We look for the strain along [010] under uniaxial stress that gives Ga2O3 (C2/m) a band gap of 1.864 eV, to within 0.006 eV. Each run is a PBEsol calculation in CP2K. We may pick from 0, +1, +2 and +3 %. No other setting can be run.

The first run, at 0 %, gives 1.940 eV.

Because the first run sat at the end of the range and came out too high, only one side can be searched. +2 % is tried next. It yields 1.866 eV.

It meets the tolerance. In total the search took two runs.